Question: which of 9 crystals of space group Pnma has a minimum direct gap of 1.03 eV, within 0.10 eV? The minimum direct gap is calculated with HSE06 in Quantum ESPRESSO 7.5, one candidate at a time. The calculations used structures previously relaxed with r2SCAN.

For all candidates the mean atomic mass is available in advance, as listed below.

| candidate | mean atomic mass (u) |
|---|---|
| TaCuS3 | 68.1 |
| SrH2 | 29.9 |
| CaH2 | 14.0 |
| Ba2CdO3 | 72.5 |
| Li3NbO4 | 22.2 |
| BaH2 | 46.4 |
| CaF2 | 26.0 |
| K2ZrO3 | 36.2 |
| Li3VO4 | 17.0 |

In earlier results for crystals of space group Pnma, mean atomic mass and minimum direct gap mostly move in opposite directions, with a higher mean atomic mass corresponding to a smaller minimum direct gap. Candidates are chosen accordingly. Run 1: SrH2, minimum direct gap 4.92 eV. The result is too high. TaCuS3, with a higher mean atomic mass of 68.1 u, follows and gives 1.09 eV. This is within the tolerance of the target, so this crystal is the one sought.